For LiNbO3 (R-3), the share of Li replaced by Na is varied until the lattice parameter c reaches 15.17 Å within 0.07 Å. Each run is a SevenNet-l3i5 calculation in SevenNet 0.13.0. No values are stored for settings other than 0, 25, 50, 75 and 100 %.

The search opens with a run at 0 %, which gives 14.53 Å. A first run at the edge of the range gave a value that was too low. Because settings remain on one side only, 50 % is tried next. It gives 15.13 Å. With the target of 15.17 Å met within the tolerance, the search ends.